Which of 13 crystals that contain cadmium reaches a band gap of 0.38 eV, to within 0.07 eV? Candidates are calculated in turn with PBEsol in Quantum ESPRESSO.

Values of the formation energy, known from earlier calculations, are given for each candidate in the table below.

```
candidate    structure  formation energy (eV/atom)
AlCd              R-3m                      0.1097
Mg3CdS4          P-6m2                     −1.1957
CdCu4O5             Cm                     −0.5284
MgCd3         P6_3/mmc                     −0.0825
MgZnCd2O4       Cmc2_1                     −1.5318
Zn2Al2CdO6         R3m                     −2.0133
CdHg7Te2S6        P3m1                     −0.1885
Mg2Cd3Hg3O8         Pm                     −1.0994
Cd4HgS5           P3m1                     −0.5376
ZnCd3HgTe5          P1                     −0.3153
SrCdF4            R-3m                     −3.0482
GaCd2AgO4         Aem2                     −1.0693
GaInCdO4           R3m                     −1.5663
```

Among crystals that contain cadmium, a higher formation energy mostly goes with a smaller band gap, according to earlier results. The search uses this trend to pick the next candidate.

First, GaInCdO4 is calculated, giving a band gap of 0.67 eV. A value that is too high calls for a higher formation energy, so Mg3CdS4, whose formation energy is −1.1957 eV/atom, is calculated next, giving 1.80 eV. Contrary to the rule of thumb, Mg3CdS4 takes the value further from the target, which shows that the formation energy alone does not decide it. The search goes on. The next candidate, MgCd3, has a higher formation energy of −0.0825 eV/atom, chosen because the last result was too high. Its result is 0.00 eV. Joining the last two points by a straight line gives about −0.3175 eV/atom as the formation energy for the target. Among those left, ZnCd3HgTe5 at −0.3153 eV/atom is nearest, with a result of 0.38 eV. This is the crystal that matches 0.38 eV, found after four runs.